Target density search across crystals that contain molybdenum

Which of 9 crystals that contain molybdenum reaches a density of 9.33 g/cm³, within 0.20 g/cm³? We compute candidates one by one using MACE-MPA-0 in MACE.

Known beforehand for all candidates, the mean atomic mass is:

\begin{tabular}{lr}
\hline
candidate & mean atomic mass (u) \\
\hline
CuPtRuMo9 (P4mm) & 101.9 \\
NbWMoC3 (P3m1) & 68.1 \\
TaCrMo2N4 (P-6m2) & 60.1 \\
WMoC (Pnc2) & 97.3 \\
CoNiMo (I4mm) & 71.2 \\
CrMo2N3 (Cmc2\_1) & 47.7 \\
MoN (WC type) & 55.0 \\
MgMoPb2O6 (C2/m) & 63.1 \\
Ta4NbMoC2N4 (P3m1) & 82.7 \\
\hline
\end{tabular}

Among crystals that contain molybdenum, a higher mean atomic mass mostly goes with a higher density, according to earlier results. The search uses this to pick candidates. We begin the search at NbWMoC3, which yields 10.47 g/cm³. Too high. We pick MoN with a lower mean atomic mass of 55.0 u and obtain 9.20 g/cm³. This crystal is the one the search looks for, so it stops here.